Finding the biaxial strain in the (100) plane at which Si4Ge (Cm) reaches a target volume per atom

The question is at which biaxial strain in the (100) plane the volume per atom of Si4Ge (Cm) reaches 20.74 Å³, within 0.03 Å³. We answer it with PET-OMat-S calculations in UPET 0.3.1. The available runs are at -1, -0.5, 0, +0.5 and +1 % only.

We start at +0.5 % and get 21.13 Å³. So far the result is too high. The physics helps here: stretching a crystal usually gives it more volume. Following that, we run -0.5 % and obtain 20.82 Å³.

That step went the right way but not far enough, so we go on to -1 %. It gives 20.67 Å³. -1 % and -0.5 % are neighbouring settings, and the target of 20.74 Å³ lies between their results. Neither result is within the tolerance, though. The closer one is -1 %, at 20.67 Å³. A straight line between the two results reaches 20.74 Å³ at about -0.77 %.